# Screening crystals that contain sodium for a target minimum direct gap

This study searches among 12 crystals that contain sodium for one with a minimum direct gap of 2.5 eV, to within 0.2 eV, calculating candidates one by one with PBEsol in Quantum ESPRESSO. Earlier calculations provide the formation energy for every candidate. These values are collected in the following table.

\begin{tabular}{lrr}
\hline
candidate & structure & formation energy (eV/atom) \\
\hline
NaP3 & R-3m & 0.31 \\
NaAgIBr & R3m & -0.93 \\
NaLiHf4Bi2O12 & Pm & -2.74 \\
Na6ICl5 & Cmmm & -1.74 \\
Na2WSnO6 & R-3 & -2.00 \\
K3Na2Cl5 & Immm & -1.92 \\
NaAlH4 & P4\_2/nmc & -0.07 \\
CsRbNaYCl6 & F-43m & -2.19 \\
NaNO3 & R-3c & -1.06 \\
Na2LiCuTe2 & P-6m2 & -0.67 \\
NaSbTeSe & R3m & -0.54 \\
NaLiTa2S6 & Amm2 & -0.86 \\
\hline
\end{tabular}

The search is guided by a trend seen in earlier results for crystals that contain sodium, where a higher formation energy mostly comes with a smaller minimum direct gap.

1. For NaSbTeSe, the first candidate, the result is 1.2 eV.
2. To raise the value toward the target, we move to a lower formation energy with NaNO3, whose formation energy is -1.06 eV/atom. Its result is 3.3 eV.
3. A straight line through the last two results puts the target at a formation energy of about -0.86 eV/atom. Of the crystals left, NaLiTa2S6 comes nearest (-0.86 eV/atom), and it gives 1.5 eV.
4. A straight line through the last two results puts the target at a formation energy of about -0.97 eV/atom. Of the candidates left, NaAgIBr (-0.93 eV/atom) comes nearest, and it gave 1.9 eV.

The search for a crystal with a target of 2.5 eV stops here without a result. Judging from the computed values and the guiding rule, such a crystal would need a formation energy between -1.06 eV/atom and -0.93 eV/atom, and no candidate left to try lies in that interval. The nearest value came from NaAgIBr, which reached 1.9 eV.